**Screening crystals of space group Pmma for a target density of states near the Fermi level**

Which of 8 crystals of space group Pmma has a density of states near the Fermi level of 0.71 states/eV per atom, to within 0.02 states/eV per atom? To answer this, the density of states near the Fermi level is calculated candidate by candidate with PBEsol, using CP2K 2026.2.

The table below gives, for each candidate, the volume per atom obtained in earlier calculations.

<table>
<tr><th>candidate</th><th>volume per atom (Å³)</th></tr>
<tr><td>PtMo</td><td>14.9</td></tr>
<tr><td>NiMo</td><td>12.7</td></tr>
<tr><td>VPt</td><td>13.8</td></tr>
<tr><td>IrMo</td><td>14.6</td></tr>
<tr><td>MnCrTe2</td><td>22.1</td></tr>
<tr><td>Ti2SiGe</td><td>17.1</td></tr>
<tr><td>BaCuO2</td><td>16.0</td></tr>
<tr><td>PdGe</td><td>17.8</td></tr>
</table>

Among crystals of space group Pmma, a larger volume per atom has in earlier results mostly gone together with a lower density of states near the Fermi level. The search uses this to decide which candidate to try. The search starts with NiMo, whose density of states near the Fermi level is calculated to be 0.90 states/eV per atom. Since the result lies above the target, we turn to a crystal with a larger volume per atom, namely PtMo at 14.9 Å³. It gives 0.71 states/eV per atom. With this value inside the tolerance, the crystal sought has been found, and the search ends after two runs.